Among 12 films that contain aluminium, the one with an ionisation energy of 7.352 eV, within 0.070 eV, is sought. The ionisation energy is calculated for one candidate at a time with SCAN in VASP 6.6.1. The structures used here were obtained from a previous relaxation with r2SCAN. The following table lists the band gap of the candidates as determined in earlier calculations.

| candidate | crystal structure | film | band gap (eV) |
|---|---|---|---|
| Al5As3P2(100) | I-4m2 | 7.9 Å | 1.5 |
| Al3InN4(010) | Cm | 8.0 Å | 1.9 |
| Al4GaAsP4(11-20) | R3m | 5.8 Å | 0.7 |
| Al2O3(11-20) | R3m | 9.0 Å | 4.0 |
| Al6SbAs3P2(010) | Cm | 12.1 Å | 1.7 |
| AlIn2SbAs2(100) | Imm2 | 4.4 Å | 1.6 |
| AlGa2Sb2As(11-20) | P3m1 | 8.5 Å | 0.9 |
| InAlN2(010) | Cm | 8.3 Å | 1.3 |
| Al4GaSb5(100) | Imm2 | 4.4 Å | 1.6 |
| Al5AsP4(100) | Imm2 | 7.8 Å | 1.7 |
| GaAlAs2(100) | Pmn2_1 | 8.0 Å | 1.3 |
| Al2SiGeO7(010) | Cm | 11.8 Å | 3.6 |

Candidates were chosen with reference to earlier results for films that contain aluminium, which show that a larger band gap mostly goes with a higher ionisation energy.

The first candidate is Al5As3P2(100), for which an ionisation energy of 5.735 eV is obtained. With the result below the target, Al2SiGeO7(010) is selected next for its larger band gap of 3.6 eV. This yields 7.399 eV. This crystal is thus the one sought, and no further candidates were calculated. In total, two runs were made.